This section seeks the biaxial strain in its plane at which PbSeO3 (single layer) attains a minimum direct gap of 5.63 eV, to within 0.01 eV, using PBE0@PBE as implemented in GPAW 26.7.0. The geometries were not relaxed anew here, but taken from an earlier relaxation with PBEsol. Calculations are available only at -1.5, 0, +1.5 and +3 %, so the answer can be given only in terms of these settings.

A first calculation at 0 % gives a value of 5.77 eV. This value is above the target, and to find out which way to proceed a second run is made at +1.5 %, which gives 5.71 eV. A linear estimate from the two latest runs gives about +3.5 % for the target, and the nearest available setting, +3 %, produces 5.63 eV. With this value inside the tolerance, the search is complete, having taken three runs in total.